**Solving for strain along [001] under uniaxial stress: the density of ScNiSb (half-Heusler)**

For ScNiSb (half-Heusler), we search for the strain along [001] under uniaxial stress at which the density equals 7.000 g/cm³ within 0.009 g/cm³. All runs use LDA in CP2K 2026.2. Only -2.4, -1.2, 0, +1.2 and +2.4 % are available as settings for the runs.

The first run, at 0 %, gives 7.041 g/cm³.

The current result is too high. We use the fact that stretching a crystal usually lowers its density and choose +1.2 % as the next setting. This run gives 6.995 g/cm³.

We accept this result, since it falls within the tolerance around the target 7.000 g/cm³. The search ends after two runs.